# Choosing among films that contain arsenic to match a set ionisation energy

We want to find, among 14 films that contain arsenic, one with an ionisation energy of 5.536 eV, give or take 0.030 eV. Candidates are calculated one after another with HSE06 in VASP. Before these calculations, all structures had been relaxed using r2SCAN. From previous calculations, the band gap of each candidate is as follows.

```
candidate           crystal structure    film  band gap (eV)
Al5SbAs3P(11-20)                  R3m   8.1 Å            1.6
Ga4BSb2As3(11-20)                 R3m   8.0 Å            1.1
Al3Sb2As(010)                    Imm2   6.4 Å            0.8
TiRhAs(110)              half-Heusler   6.2 Å            0.3
In2SbAs(11-20)                   P3m1   4.4 Å            2.2
GaIn3Sb2As2(010)                   Cm   8.8 Å            1.4
Al5As3P2(11-20)                   R3m   7.9 Å            1.9
Al3SbAs2(11-20)                  P3m1  10.3 Å            1.2
In5Sb2As3(100)                  I-4m2   8.9 Å            1.2
Al4Sb2AsP(010)                     Cm  10.4 Å            1.1
In3SbAsP(010)                      Cm   4.4 Å            2.2
Ga2AgAsSe2(100)                 I-4m2   8.0 Å            0.4
Al2InSbAs2(100)                  Imm2   6.3 Å            0.7
Ga3In2SbAs4(11-20)                R3m   8.4 Å            1.6
```

For films that contain arsenic, previous results suggest that the ionisation energy is usually higher when the band gap is larger. This steers the search.

The search begins with Ga2AgAsSe2(100), giving 4.788 eV. This is below the target, so we move to a crystal with a larger band gap, namely GaIn3Sb2As2(010) (1.4 eV), which gives 5.113 eV. The result is too low. Choosing a larger band gap, we take In2SbAs(11-20), whose band gap is 2.2 eV, and get 5.547 eV. This crystal is the one sought, which ends the search after three runs.